Share of Si replaced by Sn required for a given lattice parameter c of SiC (wurtzite)

The aim is to find the share of Si replaced by Sn at which the lattice parameter c of SiC (wurtzite) reaches 5.159 Å, within 0.050 Å. This is determined by calculations with r2SCAN in the unnamed code. No settings other than 0, 33.3, 50, 83.3 and 100 % are accessible in the calculations.

An initial calculation at 33.3 % resulted in 5.283 Å. Being above the target, this value calls for a second run to show which way to go. At 83.3 %, 5.696 Å was obtained. The step was in the wrong direction. A run at 0 %, on the other side, resulted in 5.048 Å. Between 0 % and 33.3 %, two adjacent settings, the target of 5.159 Å is crossed, but neither result is close enough to it. The nearest value is 5.048 Å, for 0 %. By linear interpolation, the target would be reached at about 16 %.